I sought the pressure at which the density of CaMg2As2 (P-3m1) reaches 3.44 g/cm³ within 0.01 g/cm³, using LAK calculations in VASP. Calculations can be carried out only at the following settings: 0, 1, 2, 3 and 4 GPa.

I began at 0 GPa and obtained 3.36 g/cm³. It is known that pressure raises the density. As my value so far was too low, I moved to 1 GPa, where the calculation gave 3.42 g/cm³. The last step moved in the right direction but not far enough, so I went on to 2 GPa, which gave 3.48 g/cm³. No available setting reached the target. The neighbouring settings 1 GPa and 2 GPa gave results on either side of 3.44 g/cm³, but neither fell within the tolerance. The closer of the two was 1 GPa, with 3.42 g/cm³, and a linear interpolation between them places the target at about 1.3 GPa.